Using VASP at the PBEsol level, we search for the share of Si replaced by Pb at which the lattice parameter c of Si6GeSn (P-42m) equals 6.191 Å within 0.060 Å. The set of settings at which runs were possible comprises 0, 16.7, 50, 83.3 and 100 % and no others.

The search starts at 16.7 % and returns 5.776 Å. This value is too low, and since a single run does not indicate the direction of change, a second run is made at 0 %. It gives 5.601 Å. A linear estimate from the last two runs gives about 56 %. The nearest setting that can be used is 50 %, yielding 6.174 Å. This value lies within the tolerance, and the search therefore ends after three runs.